For Li4NCl (R-3m), the aim is a density of 1.75 g/cm³, within 0.01 g/cm³, and the quantity to be varied is the biaxial strain in the (10-10) plane. The calculations were carried out at the optB88-vdW level in CP2K. Calculations are, however, available only at -1.5, 0, +1.5 and +3 %, so the answer must be drawn from these settings alone.

Starting at 0 %, one obtains 1.71 g/cm³.

Because stretching a crystal usually lowers its density, a value that is too low indicates which side of the range to explore. The next run, at -1.5 %, yields 1.75 g/cm³.

As this is within the tolerance of the target, the search is complete, having required two runs in all.